**Matching a wanted ionisation energy within sheets that contain tin: a computational search**

We search 9 sheets that contain tin for one with an ionisation energy of 4.631 eV (to within 0.050 eV), calculating candidates one by one with LDA in Quantum ESPRESSO 7.5. We used structures previously relaxed at the rev-vdW-DF2 level. We start from the band gap of the candidates, as found in earlier calculations.

| candidate | form | band gap (eV) |
|---|---|---|
| SnPbO2 | 4 layers | 0.859 |
| GeSnS2 | 2 layers | 0.811 |
| CdSnCl4 | 2 layers | 2.769 |
| Sn2TeSe | single layer | 0.343 |
| GeSnTe2 | single layer | 0.709 |
| GeSnO2 | single layer | 1.702 |
| PtSnSe4 | single layer | 0.719 |
| GeSnSe2 | 2 layers | 0.745 |
| SnO | 3 layers | 0.673 |

In earlier results for sheets that contain tin, candidates with a larger band gap were mostly those with a higher ionisation energy. This informs which one we try next.

The first result, for GeSnS2, is 5.025 eV.

The value is above the target. The next candidate should have a smaller band gap. Sn2TeSe has 0.343 eV, and it gives 4.321 eV.

The last two results point, on a straight line, to a band gap of about 0.549 eV. The nearest remaining crystal is SnO, with 0.673 eV, giving 4.609 eV.

This crystal is the one we were looking for, and the search ends here after three runs.